**Tuning the band gap of WSeS (P-6m2) by biaxial strain in the (0001) plane**

WSeS (P-6m2), band gap. Want 0.973 eV, within 0.002 eV. Will scan biaxial strain in the (0001) plane. HSE06@PBE calculations in GPAW. Crystal structures: relaxed with PBE+D3(BJ) first. The values here were calculated on those. The available settings are -2.4, -1.2, 0, +1.2 and +2.4 %. Nothing in between can be run.

First calculation at −1.2 % gives 0.989 eV. Too high. Probe at −2.4 % to find the direction. It gives 1.010 eV.

By a straight line through the last two points, the target lies at about −0.3 %. The run at 0 %, the closest setting available, gives 0.978 eV. Closer, still short. Further to +1.2 %. Result: 0.974 eV. This is within the tolerance of the target. The search ends.